# Finding a crystal with a set formation energy among crystals of space group P-3m1

The question is which of 15 crystals of space group P-3m1 reaches a formation energy of −2.70 eV/atom, within 0.10 eV/atom. We answer it by calculating one candidate after the other with PBE in VASP.

Before any calculation, we already know the mean atomic mass of each candidate, as listed below.

\begin{tabular}{lr}
\hline
candidate & mean atomic mass (u) \\
\hline
Cs2RbPb3I9 & 141.00 \\
Zr2NbN3 & 52.90 \\
CoNi2Ge6 & 68.01 \\
K5LiF6 & 26.37 \\
Ca3Zn2Ni2Si4 & 43.70 \\
NbMo3N4 & 54.60 \\
CoMoP2 & 54.21 \\
K2TiF6 & 26.67 \\
Sr3Ti2SnO9 & 41.42 \\
SrSn2Sb2 & 113.71 \\
EuAl2Si2 & 52.42 \\
CrAuTe2 & 126.04 \\
Cs2CrAgCl6 & 63.84 \\
Nb4CS2N & 57.72 \\
MnCdTe2 & 105.64 \\
\hline
\end{tabular}

To choose the next candidate, we use a trend seen in earlier results for crystals of space group P-3m1: where the mean atomic mass is higher, the formation energy is mostly higher as well. Our first candidate, MnCdTe2, has a formation energy of −0.16 eV/atom. This is too high, so we turn to a crystal with a lower mean atomic mass: K5LiF6, whose mean atomic mass is 26.37 u. It gives −2.68 eV/atom. This crystal meets the requirement, which completes the search.